On the dependence of the density of Al2SbAs (R3m) on biaxial strain in the (0001) plane

This section determines the biaxial strain in the (0001) plane at which Al2SbAs (R3m) attains a density of 3.83 g/cm³, within 0.01 g/cm³, using PBE calculations carried out in SIESTA 5.4.2. Calculations are available at -2.4, -1.6, -0.8 and 0 % and at no other settings.

At -0.8 %, the starting point, the result is 3.87 g/cm³. The value so far is too high. Since stretching a crystal usually lowers its density, the next setting is 0 %, which gives 3.83 g/cm³. Here the result agrees with the target of 3.83 g/cm³ to within the tolerance, and the search closes after two runs.